We want the biaxial strain in the (100) plane at which ZrSiO4 (I4_1/amd) has a density of 4.617 g/cm³, with a tolerance of 0.005 g/cm³. Each run is a PET-OMAD-S calculation in UPET. For this question, the set of allowed settings is fixed: 0, +0.5, +1 and +1.5 %.

At 0 %, the first run gives 4.652 g/cm³. The next run uses +0.5 % and gives 4.618 g/cm³. This choice follows from two facts: the value so far is too high, and stretching a crystal usually lowers its density. This is within the tolerance, so the search ends.